Calculations with LDA in GPAW 26.7.0 determine the biaxial strain in the (100) plane at which WMoSiC (Pmm2) has a volume per atom of 12.59 Å³, to within 0.01 Å³. The available settings are limited to -0.5, 0, +0.5 and +1 %.

At 0 % the result is 12.45 Å³. The last result was too low. Given that stretching a crystal usually gives it more volume, +0.5 % is chosen next. It yields 12.52 Å³. By a linear estimate the target lies at about +1.00 %. The next run is at the nearest available setting, +1 %: 12.58 Å³. The target was 12.59 Å³. This result is within tolerance, and the search stops here.